## ScRh3 (Cu3Au type): share of Rh replaced by Al required for a target heat capacity at 300 K

Calculations with PBEsol in VASP serve to find the share of Rh replaced by Al at which the heat capacity at 300 K of ScRh3 (Cu3Au type) equals 23.24 J/(K·mol of atoms) within 0.03 J/(K·mol of atoms). Calculations are available only at 0, 33.3, 83.3 and 100 %.

The initial run at 100 % yields 22.79 J/(K·mol of atoms). The first run, at the extreme end of the available settings, gives a value below the target, so only the settings on one side remain. The next is 83.3 %, which gives 23.18 J/(K·mol of atoms).

The last step went the right way but not far enough, so the next run is at 33.3 %. It gives 23.25 J/(K·mol of atoms). At 33.3 %, the result of 23.25 J/(K·mol of atoms) lies within the tolerance, and the search ends after three runs.